**Searching crystals that contain carbon for a target elastic constant C11**

Which of 13 crystals that contain carbon has an elastic constant C11 of 180.7 GPa, within 20.0 GPa? We calculate the elastic constant C11 candidate by candidate with MACE-MPA-0 in MACE. The following table gives the volume per atom of the candidates, as obtained in earlier calculations.

```
candidate,volume per atom (Å³)
AlCo3C (Pm-3m),10.286
Hf3MoC4 (Pm-3m),11.962
GePbC (P3m1),19.819
Si4SnC5 (P3m1),11.645
MnFeC2O6 (R-3),10.621
MgSnSeC (R3m),22.019
VWC2 (P-4m2),11.758
HfSiC2 (R3m),13.450
NbAlC2 (P4/mmm),10.975
TaC (WC type),11.602
SiPbC2 (P3m1),14.541
HfAlWC (R3m),15.015
TiTaC2 (P4/mmm),10.674
```

Among crystals that contain carbon, a larger volume per atom has mostly gone together with a lower elastic constant C11 in earlier results, and the search makes use of this. Candidate one is VWC2, which yields 246.4 GPa. Too high. Next comes HfSiC2, with a larger volume per atom of 13.450 Å³. We obtain 175.8 GPa. That is within the tolerance, so the search has found its crystal.